The task is to find the strain along [001] under uniaxial stress at which the mean nearest-neighbour distance of Ge2Sn2Te3Se (Cm) reaches 2.8683 Å, within 0.0006 Å. This is determined by calculations with PET-OMat-S in UPET 0.3.1. Runs are limited to -1.5, -0.75, 0, +0.75 and +1.5 %.

A first calculation at +0.75 % yields 2.8576 Å. The value lies below the target. To fix the direction, a further run at -0.75 % is made. It gives 2.8649 Å. A straight line through the last two runs reaches the target at about -1.45 %. The nearest available setting is -1.5 %, which gives 2.8683 Å. The result is within the tolerance, so no further runs are needed. Total: three runs.

The following table lists all runs in chronological order.

| strain (%) | mean nearest-neighbour distance (Å) |
|---|---|
| 0.75 | 2.8576 |
| -0.75 | 2.8649 |
| -1.5 | 2.8683 |